In this example we had 11 crystals of four elements and wanted to find one with an effective hole mass of 1.2 mₑ, within 0.1 mₑ. We calculated the effective hole mass with PBEsol in VASP, one candidate at a time.

Earlier calculations had given us the minimum direct gap for each candidate. The table below lists them.

\begin{tabular}{lrr}
\hline
candidate & structure & minimum direct gap (eV) \\
\hline
Sc4InBN6 & Cm & 1.525 \\
Na2CdSnSe4 & I-42m & 1.474 \\
CaHf2PbO6 & Pmm2 & 3.251 \\
GaIn2B3N6 & Cm & 1.436 \\
Al3Ga2Sb4As & Imm2 & 0.461 \\
K2VAgTe4 & Fddd & 0.634 \\
HfSnPb2O6 & R3m & 2.969 \\
Cs2CuBiF6 & Fm-3m & 1.529 \\
LiTa2AgO6 & R32 & 1.934 \\
CaLi2GeO4 & I-42m & 4.360 \\
MgZn3Hg2Te6 & Cm & 0.393 \\
\hline
\end{tabular}

Among crystals of four elements, a larger minimum direct gap had mostly gone together with a larger effective hole mass in earlier results. This pattern helped us decide which candidate to try. Our first calculation was for GaIn2B3N6, which gave 0.6 mₑ. This was too low, so next we chose a crystal with a larger minimum direct gap: LiTa2AgO6, whose minimum direct gap is 1.934 eV. It gave 1.9 mₑ. A straight line through the last two results put the target at a minimum direct gap of about 1.666 eV. Of the candidates left, Cs2CuBiF6 came nearest (1.529 eV), and it gave 1.2 mₑ. That was close enough, and we had found the crystal we were after.